Which of 11 crystals of space group Pm had a volume per atom of 13.79 Å³, within 0.80 Å³? To find out, we calculated the volume per atom of one candidate at a time, using PBEsol in GPAW. The table below lists the mean atomic mass of each candidate, which was already known before the search.

| candidate | mean atomic mass (u) |
|---|---|
| AlGa2As3 | 65.2 |
| Cu4AgPt | 92.9 |
| AlIn3As2P2 | 72.9 |
| SiGeSnN4 | 39.4 |
| V3Al3N8 | 24.7 |
| Ru4Si3Ge | 70.1 |
| Cs2GeSnCl6 | 67.0 |
| Si4GeSn2C5 | 40.2 |
| Hf2TiVO8 | 48.6 |
| Zn3CdO4 | 46.6 |
| CsRbGe2Br6 | 84.3 |

From earlier results we knew that, for crystals of space group Pm, the volume per atom mostly rose with the mean atomic mass. So when we needed a larger volume per atom, we looked at candidates with a higher mean atomic mass.

Our first calculation was for SiGeSnN4, which gave 12.95 Å³. Since the value was too low, the next candidate needed a higher mean atomic mass. We took Si4GeSn2C5 (40.2 u), which gave 13.21 Å³. That was close enough, and we had found the crystal we were after.